### Candidates among crystals that contain nickel for a set mean nearest-neighbour distance

Which of 8 crystals that contain nickel has a mean nearest-neighbour distance of 2.354 Å, within 0.020 Å? The mean nearest-neighbour distance is calculated for one candidate at a time with PBEsol in VASP 6.6.1.

The following table gives the mean atomic mass, already known, for each candidate.

| candidate | structure | mean atomic mass (u) |
|---|---|---|
| Co5Ni2SiGe3 | P-6m2 | 60 |
| FeNiP2Br2 | Pm | 56 |
| HfTiFeNiO6 | R3 | 44 |
| FeNi3B4 | Cm | 34 |
| CoNi2Pt3Si3 | P3m1 | 94 |
| Ni5Pd3Si2Ge2 | P3m1 | 68 |
| V6NiGe | Pm-3 | 55 |
| AlNiCuRu | P4mm | 63 |

Earlier results for crystals that contain nickel show that those with a higher mean atomic mass mostly have a larger mean nearest-neighbour distance. This guides the choice.

The search starts with Ni5Pd3Si2Ge2, which yields 2.392 Å.

The last result is above the target, so AlNiCuRu follows, whose mean atomic mass of 63 u is lower. It yields 2.479 Å.

The result for AlNiCuRu moved away from the target, against the rule of thumb, so the mean atomic mass is not all that counts. The search continues. Since the value exceeds the target, we pick V6NiGe, with a lower mean atomic mass of 55 u. Its result is 2.360 Å.

V6NiGe gives 2.360 Å and thus meets the target of 2.354 Å.